Problem: find the pressure at which the mean nearest-neighbour distance of MnFeNiPt (Cmmm) reaches 2.4521 Å within 0.0007 Å. The mean nearest-neighbour distance is calculated with PET-OMat-S in UPET. Runs can be performed at 0, 1.5, 3 and 4.5 GPa, and at no other setting.

Starting at 1.5 GPa, the result is 2.4468 Å. It is known that pressure usually brings the atoms closer together. With the present value too low, the next run uses 0 GPa and gives 2.4525 Å. The result lies within the tolerance, so the search ends here. By interpolation, the setting for exactly 2.4521 Å is about 0.11 GPa.